Among 10 crystals that contain silicon, we seek an effective electron mass of 1.2 mₑ, within 0.1 mₑ. Each trial is one MS2 calculation in VASP 6.6.1. The geometries come from an earlier relaxation with another method, r2SCAN.

Below, minimum direct gap for each candidate, taken from earlier calculations.

| candidate | minimum direct gap (eV) |
|---|---|
| Y2Si2O7 (C2/m) | 5.166 |
| SiGeSn2O8 (I-4) | 2.084 |
| Cu4SiGeS6 (P1) | 0.747 |
| Ag4SiGeS6 (P1) | 1.188 |
| Zr3Si3N8 (P31c) | 2.450 |
| Lu2Si2O7 (Fd-3m) | 5.604 |
| Zn2SiGeP4 (Pc) | 1.721 |
| Li4SiGeS6 (P1) | 3.258 |
| Si5GeN8 (Pm) | 4.670 |
| Hf3Si3N8 (P31c) | 2.735 |

Earlier results for crystals that contain silicon show that a larger minimum direct gap mostly goes with a larger effective electron mass. This guides the choice.

The first candidate is SiGeSn2O8, with an effective electron mass of 0.2 mₑ. This is too low, so a crystal with a larger minimum direct gap comes next: Si5GeN8, with a minimum direct gap of 4.670 eV. It gives 0.4 mₑ. The result is below the target, so we move to a larger minimum direct gap and take Lu2Si2O7, at 5.604 eV. Result: 1.2 mₑ. Its value matches 1.2 mₑ within the tolerance, so this is the crystal looked for.